Which of 9 crystals of space group R-3m has a maximum atomic spin moment of 2.5 μB, within 0.1 μB? To answer this, the maximum atomic spin moment is calculated with AM05 in VASP 6.6.1 for one candidate after another. The calculations were performed on crystal structures previously relaxed with PBE. Earlier calculations give the density of states near the Fermi level of each candidate, as listed below.

\begin{tabular}{lr}
\hline
candidate & DOS within 0.2 eV of the Fermi level (states/eV per atom) \\
\hline
Fe4Ni2Cu & 1.167 \\
CoPd & 1.182 \\
FePd & 0.936 \\
CrMoN2 & 0.665 \\
Fe4Ni2Pt & 1.188 \\
Fe4CoNi2 & 1.239 \\
MnPd & 0.735 \\
MnFe4Ni2 & 1.557 \\
NiPd & 1.732 \\
\hline
\end{tabular}

Among crystals of space group R-3m, a higher density of states near the Fermi level has mostly gone together with a smaller maximum atomic spin moment in earlier results, and the search uses this to choose the next candidate.

1. The search begins with Fe4CoNi2. Its maximum atomic spin moment is 2.7 μB.
2. The result is above the target. We therefore move to a crystal with a higher density of states near the Fermi level, namely MnFe4Ni2 (1.557 states/eV per atom), which gives 2.6 μB.

MnFe4Ni2 meets the target with 2.6 μB, after two runs.